## Searching among crystals that contain gallium for a target volume per atom

The search covers 9 crystals that contain gallium, looking for a volume per atom of 21.30 Å³ within 0.50 Å³. I calculated the volume per atom for one candidate at a time, with PET-OMat-S in UPET 0.3.1. For each candidate, the mean atomic mass is already known, as listed below.

| candidate | structure | mean atomic mass (u) |
|---|---|---|
| ScAl2Ga3N6 | Cm | 32.68 |
| Ga2NiPt | P4/mmm | 98.30 |
| AlGa6InAs2P6 | P1 | 55.99 |
| Al8GaInP10 | Pm | 35.51 |
| Ga2Tl2Te3Se | Pma2 | 126.25 |
| Ga3In3As5N | Pm | 78.52 |
| Ga4AsP3 | Cm | 55.84 |
| Y2ScAl2GaN6 | C2 | 35.87 |
| Ga3SbP4 | I-42m | 56.85 |

Earlier results for crystals that contain gallium show that those with a higher mean atomic mass mostly have a larger volume per atom. That gives a sensible way to choose which candidate to try.

For the first run I took Ga3In3As5N, and the result is 24.06 Å³.

The value is too high. Going to a lower mean atomic mass leads to Ga3SbP4 at 56.85 u, which gives 23.38 Å³.

That is too high, so the next candidate should have a lower mean atomic mass: Ga4AsP3, with a mean atomic mass of 55.84 u. It gives 21.57 Å³.

That is close enough to 21.30 Å³, so the search stops with this crystal.